**Search over strain along [0001] under uniaxial stress for the target effective hole mass of TiSnPb2O6 (R3m)**

Runs with PBE in GPAW determine at which strain along [0001] under uniaxial stress the effective hole mass of TiSnPb2O6 (R3m) equals 0.84 mₑ, within 0.01 mₑ. The available runs cover -1.6, -0.8, 0, +0.8 and +1.6 % and no other settings.

A first run at 0 % returns 0.87 mₑ.

To find the direction after a result above the target, we run at +0.8 % and obtain 0.92 mₑ.

From a linear estimate on the last two points, the target lies at about -0.48 %. The run at the nearest setting, -0.8 %, gives 0.84 mₑ.

The target of 0.84 mₑ is met within the tolerance, so no further run is needed.

The table below gives each run in turn, in the order in which it was made.

```
strain (%)  hole mass (mₑ)
0                     0.87
0.8                   0.92
-0.8                  0.84
```